### Search over strain along [0001] under uniaxial stress for a given Fermi velocity of AuPdSn2 (P-3m1)

The question is at which strain along [0001] under uniaxial stress the Fermi velocity of AuPdSn2 (P-3m1) comes to 8.892 ×10⁵ m/s, within 0.010 ×10⁵ m/s. The runs use PBE in Quantum ESPRESSO 7.5. The available settings are -1.5, -0.75, 0, +0.75 and +1.5 %. No other setting can be run.

Run 1 is at 0 %. It gives 8.809 ×10⁵ m/s. Too low. With one run, the way to go is unclear. The second run, at +1.5 %, gives 8.924 ×10⁵ m/s.

A straight line through the last two runs reaches the target at about +1.08 %. The nearest available setting is +0.75 %. It gives 8.891 ×10⁵ m/s. The result is close enough to the target. No further run is needed.

The table lists all runs in the order in which they were made.

```
strain (%)  mean Fermi velocity (×10⁵ m/s)
0                                    8.809
1.5                                  8.924
0.75                                 8.891
```